To identify, among 14 crystals that contain nitrogen, a crystal with a formation energy of -1.063 eV/atom to within 0.040 eV/atom, PBEsol calculations in Quantum ESPRESSO 7.5 are carried out for one candidate after another.

Earlier calculations give the volume per atom of each candidate, as listed in the table below.

<table>
<tr><th>candidate</th><th>structure</th><th>volume per atom (Å³)</th></tr>
<tr><td>YZn2InSi2N6</td><td>P1</td><td>12.001</td></tr>
<tr><td>Zr2Hf2TiN5</td><td>R-3m</td><td>11.153</td></tr>
<tr><td>Ta4Nb4SiCN4</td><td>C222</td><td>12.757</td></tr>
<tr><td>TaN</td><td>rock salt</td><td>10.466</td></tr>
<tr><td>W3Mo5N8</td><td>P3m1</td><td>9.877</td></tr>
<tr><td>ScAlB2N4</td><td>Pm</td><td>8.498</td></tr>
<tr><td>AlIn7AsN7</td><td>Pm</td><td>15.991</td></tr>
<tr><td>In5As4N</td><td>I-4m2</td><td>25.093</td></tr>
<tr><td>ZrHfSi4N6</td><td>P3m1</td><td>10.414</td></tr>
<tr><td>Ga5InAs5N</td><td>P3m1</td><td>21.631</td></tr>
<tr><td>In2BAsN2</td><td>Imm2</td><td>14.692</td></tr>
<tr><td>Cs3Zr3CuAu2N6</td><td>C222</td><td>20.597</td></tr>
<tr><td>InAlN2</td><td>I-42d</td><td>12.718</td></tr>
<tr><td>VW2N3</td><td>P-6m2</td><td>9.536</td></tr>
</table>

The choice is guided by earlier results for crystals that contain nitrogen, in which the formation energy is mostly higher where the volume per atom is larger.

First in line is In5As4N, with a calculated formation energy of -0.054 eV/atom. Being too high, the result points towards a smaller volume per atom. The choice falls on AlIn7AsN7 (15.991 Å³), which gives -0.081 eV/atom. The next candidate, ScAlB2N4, has a smaller volume per atom, namely 8.498 Å³, since the last result was too high. Its value is -1.102 eV/atom. This is the crystal that was sought, and the search ends after three runs.